Screening of crystals of space group P-3m1 for a given density of states near the Fermi level

Objective: a density of states near the Fermi level of 0.240 states/eV per atom ± 0.010 states/eV per atom among 14 crystals of space group P-3m1. Method: LDA in GPAW, one candidate per run. All structures were first relaxed with rVV10 and then used as input.

The table below gives the mean atomic mass of every candidate, known in advance.

| candidate | mean atomic mass (u) |
|---|---|
| TiVS4 | 37.8 |
| ZrVS4 | 45.1 |
| NaHgB2C2 | 44.9 |
| V2Ge2Te5 | 98.3 |
| MnGa2S4 | 46.1 |
| Ga2Ge2Te5 | 102.5 |
| InHgB2C2 | 60.2 |
| AlInAs2 | 72.9 |
| Ga2CoS4 | 46.7 |
| CrTe2 | 102.4 |
| HfVS4 | 59.6 |
| VSnS4 | 49.6 |
| LiHgB2C2 | 42.2 |
| Ga2CuS4 | 47.3 |

In earlier results for crystals of space group P-3m1, mean atomic masses and densities of states near the Fermi level mostly moved in the same direction: a higher mean atomic mass, a higher density of states near the Fermi level. This trend guides the selection here. Starting with Ga2Ge2Te5, the calculated density of states near the Fermi level is 0.427 states/eV per atom. This is too high, so a crystal with a lower mean atomic mass is next: AlInAs2, with 72.9 u. It gives 0.451 states/eV per atom. The value for AlInAs2 went the wrong way, which shows that mean atomic mass is not all that counts. The search proceeds. Since the result is above target, NaHgB2C2 is chosen for its lower mean atomic mass of 44.9 u. It gives 0.265 states/eV per atom. By a linear estimate the target corresponds to a mean atomic mass of about 41.1 u. The nearest remaining candidate, LiHgB2C2 (42.2 u), gives 0.235 states/eV per atom. The value agrees with 0.240 states/eV per atom within tolerance, which identifies this crystal as the one being searched for.